Screening crystals that contain antimony for a specified effective hole mass

Among 13 crystals that contain antimony, an effective hole mass of 0.585 mₑ, within 0.020 mₑ, is sought. Each candidate is calculated in turn with PBE+D3(BJ) in CP2K.

For each candidate, the band gap from earlier calculations is:

```
candidate    structure  band gap (eV)
Ca4SbPO           I4mm            1.1
Ca8SbAsP2I4        P-1            1.4
KNa2SbBr6         P4/m            0.6
KNa2SbCl6         P4/m            1.0
Al3InSbAs3        Ima2            0.6
Ca2Sb2Te5        P-3m1            0.4
Al3Ga3SbAs5         Cm            0.5
Al5Sb4As           R3m            0.5
Al5Sb3AsP          R3m            0.4
InAlSb2          P-4m2            0.5
Al4BiSb3          Pmm2            1.0
Al2SbP           P-4m2            0.6
Ca4SbI5         I4/mmm            1.9
```

For crystals that contain antimony, earlier results link a larger band gap to a larger effective hole mass in most cases. The choice follows this rule.

For KNa2SbCl6, the first candidate, the effective hole mass is 0.488 mₑ.

The result lies below the target, so Ca8SbAsP2I4 is tried next, as its band gap is larger (1.4 eV). It gives 0.580 mₑ.

That is close enough to the target, and this crystal is the one looked for.